Problem: at which biaxial strain in the (001) plane does the mean nearest-neighbour distance of HfTi3Si4 (Pm) reach 2.4945 Å, within 0.0030 Å? We answer this with calculations using PBE in VASP. Only the settings -1.2, 0, +1.2 and +2.4 % are available for the calculations.

Start with a run at 0 %. This gives 2.5125 Å. We have a value that is too high. It is known that stretching a crystal usually moves its atoms apart. That points the search toward -1.2 %. With -1.2 % we obtain 2.4937 Å. The result at -1.2 %, 2.4937 Å, is close enough to 2.4945 Å. We stop after two runs.